Target: a density of 4.736 g/cm³ for Ga3AsP2 (P3m1), within 0.008 g/cm³. Variable: biaxial strain in the (0001) plane. Method: PBEsol in Quantum ESPRESSO. The set of possible settings is fixed. It consists of -2.25, -1.5, -0.75 and 0 %.

The first run is at 0 %. It gives 4.582 g/cm³. Because stretching a crystal usually lowers its density and the current value is too low, the next setting to try is -0.75 %. This yields 4.636 g/cm³. Draw a straight line through the last two results. It meets the target at roughly -2.14 %. Next run: -2.25 %, giving 4.741 g/cm³. That meets the tolerance, and the search stops after three runs.

All runs are collected below. They appear in the order in which they were made.

| strain (%) | density (g/cm³) |
|---|---|
| 0 | 4.582 |
| -0.75 | 4.636 |
| -2.25 | 4.741 |